# Identification of a crystal with a given band gap from among crystals of two elements

From 14 crystals of two elements, a crystal is to be identified whose band gap is 1.8 eV, within 0.3 eV. The band gap is obtained one candidate at a time from HSE06+D3 calculations in VASP.

The mean atomic mass is known for every candidate and is given in the following table.

```
candidate  structure  mean atomic mass (u)
Sb2S3          P-3m1                 67.94
BiSe2           C2/m                122.31
CO2             Cmce                 14.67
CS2             Pbcn                 25.38
C5F4          P2_1/c                 15.12
HgCl2       fluorite                 90.50
InTe             R3m                121.21
TiS3          P2_1/m                 36.01
PbO             Pbcm                111.60
HgI           I4/mmm                163.75
InS             R-3m                 73.44
N2O             Pnma                 14.67
CF4             C2/c                 17.60
MoS2        P6_3/mmc                 53.36
```

The choice is guided by earlier results for crystals of two elements: where the mean atomic mass is higher, the band gap mostly takes a smaller value.

1. The first crystal calculated is InTe, with a result of 1.0 eV.
2. The result lies below the target. The next choice is therefore HgCl2, whose mean atomic mass of 90.50 u is lower. Its result is 1.1 eV.
3. The value is too low. Taking InS next, whose mean atomic mass is 73.44 u and thus lower, gives 1.7 eV.

This crystal therefore satisfies the condition, and the search ends after three runs.